Screening crystals that contain tin by band gap

The question now is which of 13 crystals that contain tin has a band gap of 3.361 eV, to within 0.200 eV. I calculate the band gap with HSE06 in VASP, one candidate at a time. I should add that the structures themselves were relaxed earlier with PBEsol, not with the method used for these values.

Each candidate comes with a known mean atomic mass, given in this table.

```
candidate,structure,mean atomic mass (u)
Ge5Sn3,Pm,90
MgSnSeS,R3m,64
ZrTiSnPbO6,Imm2,56
Na2HgSnSe3S,Cm,79
GeSnSe4,I-4,85
CsRbSnI6,P4_2/mmc,122
Cs2SnCl6,Fm-3m,66
Ge3SnSe8,C2,81
HfSiGeSnSe8,P2,86
Si3GeSnC3,Cm,39
Mg2SiSnN4,I-4,31
HfSn3O8,C2/m,55
HfSi2SnO8,I-4m2,40
```

Earlier results for crystals that contain tin show that those with a higher mean atomic mass mostly have a smaller band gap. I use this to guide my choice.

1. For Ge3SnSe8, the first candidate, I find 2.229 eV.
2. Since the value lies below the target, I choose a crystal with a lower mean atomic mass. This is MgSnSeS (64 u), which gives 0.883 eV.
3. Contrary to what the rule of thumb suggests, MgSnSeS is further from the target than before. The mean atomic mass alone does not settle the matter, so I go on. Since the value lies below the target, I choose a crystal with a lower mean atomic mass. This is Mg2SiSnN4 (31 u), which gives 3.432 eV.

This is close enough to the target of 3.361 eV, so I stop here with this crystal after three runs.